# Thickness of a film with (11-20) faces required for a given work function of ZrMoN2 (P-6m2)

At what thickness of a film with (11-20) faces does ZrMoN2 (P-6m2) have a work function of 3.711 eV, within 0.003 eV? Calculations with PBE in VASP answer this. Runs exist for 4.5, 6, 7.5 and 9 Å only.

Starting at 4.5 Å yields 3.493 eV. Too low a value at the very first setting, which lies at one end of the range, leaves settings on one side only. Of these, 7.5 Å is tried next and gives 3.704 eV. A further step in the same direction, to 9 Å, returns 3.711 eV. The search is complete after three runs, since the result lies within the tolerance.